### Adjustment of the uniaxial stress of TiN (rock salt) by variation of strain along [001] under uniaxial stress

The target is a uniaxial stress of −2.9 GPa ± 0.5 GPa for TiN (rock salt). The strain along [001] under uniaxial stress is varied, and each setting is evaluated with GFN1-xTB in tblite. The runs are restricted to the settings -2, -1, +1 and +2 %.

The first setting tested was +2 %, giving 5.0 GPa.
As the result is too high and more stretching needs more tensile stress, the search was moved accordingly. With +1 %, 2.5 GPa was obtained.
Joining the last two results by a straight line puts the target at roughly −1.2 %. At −1 %, the nearest available setting, the result was −2.7 GPa.
This is within the tolerance of the target, and the search was ended after three runs.